The question addressed by these r2SCAN0 calculations in VASP 6.6.1 is at which biaxial strain in the (0001) plane the band gap of MoS2 (P6_3/mmc) equals 2.065 eV, within a tolerance of 0.010 eV. The geometries of the crystals come from an earlier relaxation with PBE+D3(BJ). Runs can be performed at -2, -1, 0, +1 and +2 %, and at no settings in between.

The search begins at 0 %, with a result of 2.097 eV.
The value is above the target. Since one run alone does not indicate the direction, a second calculation follows at +2 %, yielding 1.943 eV.
The target falls between the values obtained at 0 % and +2 %. A run at +1 %, which lies between them, gives 2.070 eV.
That value is close enough to the target of 2.065 eV, and no further runs are needed.

All runs are collected in the following table in the order in which they were carried out.

```
strain (%)  band gap (eV)
0                   2.097
2                   1.943
1                   2.070
```